Goal: a mean nearest-neighbour distance of 2.1189 Å for Mg5Cd2O7 (I4/mmm), within 0.0010 Å, set by biaxial strain in the (001) plane. All runs are PBE calculations in VASP. Permitted settings for the runs are -3, -1.5, 0, +1.5 and +3 %. Intermediate values are not available.

A first calculation at 0 % yields 2.1158 Å. The value is below target. To find the direction, the next run is at -1.5 %: 2.1186 Å. The target is met within the tolerance, which ends the search.